To find the share of Li replaced by Na at which LiC (Immm) has a lattice parameter b of 5.281 Å within 0.030 Å, runs at several settings are calculated with PBE in GPAW 26.7.0. Calculations are available only at 0, 25, 50, 75 and 100 %.

At 100 %, the first calculation gives 5.422 Å. At the first setting, which lies at the edge of the range, the value was too high. The search continues on the only side left, with 75 %, and the result is 5.272 Å. The target is reached within the tolerance, and the search finishes here.